The volume per atom of crystals that contain indium and the search for a specified value

Calculations with PBEsol, performed in VASP for one candidate at a time, are used to find which of 15 crystals that contain indium has a volume per atom of 11.8 Å³ to within 0.7 Å³. Known values of the mean atomic mass are listed for each candidate in the table below.

```json
[
  {"candidate": "Al2In", "structure": "P-3m1", "mean atomic mass (u)": 56.26},
  {"candidate": "InB2Sb2As", "structure": "Imm2", "mean atomic mass (u)": 75.81},
  {"candidate": "InS", "structure": "I4/mcm", "mean atomic mass (u)": 73.44},
  {"candidate": "CsInBrCl", "structure": "P4mm", "mean atomic mass (u)": 90.77},
  {"candidate": "InAu2Pd", "structure": "P3m1", "mean atomic mass (u)": 153.79},
  {"candidate": "In4SbAsP2", "structure": "Pm", "mean atomic mass (u)": 89.74},
  {"candidate": "Y3AlIn2N6", "structure": "P31m", "mean atomic mass (u)": 50.62},
  {"candidate": "InAg5BiO6", "structure": "P312", "mean atomic mass (u)": 73.78},
  {"candidate": "In4CO4", "structure": "Cmc2_1", "mean atomic mass (u)": 59.48},
  {"candidate": "Al5InN6", "structure": "R3", "mean atomic mass (u)": 27.81},
  {"candidate": "Ta6InSn", "structure": "Pm-3", "mean atomic mass (u)": 164.90},
  {"candidate": "AlGa2InSb2AsP", "structure": "Cm", "mean atomic mass (u)": 78.83},
  {"candidate": "In6SbAs5", "structure": "P3m1", "mean atomic mass (u)": 98.77},
  {"candidate": "Al3In2As5", "structure": "I-4m2", "mean atomic mass (u)": 68.52},
  {"candidate": "MgIn2O4", "structure": "I4/mmm", "mean atomic mass (u)": 45.42}
]
```

Among crystals that contain indium, a higher mean atomic mass has in earlier results mostly gone with a larger volume per atom, and the selection is guided accordingly. For Ta6InSn, the first candidate, the volume per atom comes out as 18.2 Å³. The value is above the target. A lower mean atomic mass is therefore sought, and InAu2Pd (153.79 u) is calculated next, giving 17.6 Å³. A linear estimate from the two latest results gives a mean atomic mass of approximately 46.39 u. Of the candidates not yet calculated, MgIn2O4 lies nearest at 45.42 u, and it yields 11.5 Å³. This result matches the target within the tolerance, so the crystal is the one being looked for. The search required three runs.